Screening of point defects in crystals that contain zirconium for a target change in volume per atom

Calculations with rev-vdW-DF2 in VASP 6.6.1 were run one candidate at a time to find which of 11 point defects in crystals that contain zirconium gives a change in volume per atom of −1.8 % within 0.2 %.

From earlier calculations, the distance to the site's neighbours was available for every candidate:

```
candidate   crystal structure                      defect  mean distance to neighbours (Å)
ZrHfTa2Se8               P2/m                    12.5% As                           2.6298
ZrTi2S6                 P-3m1                    4.17% Br                           2.7500
ZrHf2Se3S3               P3m1  Cl-doped, cell of 36 atoms                           2.6765
ZrHfTe2Se2              P-3m1  Ti-doped, cell of 24 atoms                           2.7995
ZrTe2               CdI2 type  Ta-doped, cell of 27 atoms                           2.8319
ZrSnSe3S                 P3m1  Al-doped, cell of 24 atoms                           2.5976
ZrSnSeS3                 P3m1  Br-doped, cell of 24 atoms                           2.8028
Zr2Se3S                  P3m1   P-doped, cell of 24 atoms                           2.5679
ZrMoTe2Se2               P3m1                    12.5% Sb                           2.9044
ZrSe2               CdI2 type  La-doped, cell of 27 atoms                           2.9243
Zr2TiSe6                 C2/m  La-doped, cell of 27 atoms                           2.9145
```

The choice was guided by earlier results for point defects in crystals that contain zirconium, among which a larger distance to the site's neighbours mostly went with a larger change in volume per atom.

1. Run one was done for ZrMoTe2Se2 with 12.5% Sb and gave −0.2 %.
2. To bring the value down, a smaller distance to the site's neighbours was needed. Ti-doped ZrHfTe2Se2, at 2.7995 Å, was calculated and returned −1.3 %.
3. Drawing a straight line through the last two points gave a distance to the site's neighbours of about 2.7518 Å. ZrTi2S6 with 4.17% Br, with 2.7500 Å, was nearest among those left and yielded 0.8 %.
4. The result for ZrTi2S6 with 4.17% Br moved away from the target, contrary to the rule of thumb, so the distance to the site's neighbours was not all that counted. The search continued. Since the value exceeded the target, P-doped Zr2Se3S was chosen for its smaller distance to the site's neighbours of 2.5679 Å. The result was −1.7 %.

This crystal satisfied the criterion, and the search was closed.